### Finding the pressure that gives InNiPd2 (F-43m) the wanted Fermi velocity

We seek the pressure at which InNiPd2 (F-43m) attains a Fermi velocity of 5.21 ×10⁵ m/s to within 0.01 ×10⁵ m/s, determining it through PBEsol calculations in VASP 6.6.1. Only the settings 0, 2, 4 and 6 GPa are accessible to the calculations, which restricts the comparison to these points.

The first run, at 0 GPa, gives 5.08 ×10⁵ m/s. A value that is too low at the very end of the range leaves only the settings on one side to be tried, and the search accordingly moved to 4 GPa, where the result was 5.22 ×10⁵ m/s. The result is therefore close enough to the target, and the search concluded after two runs.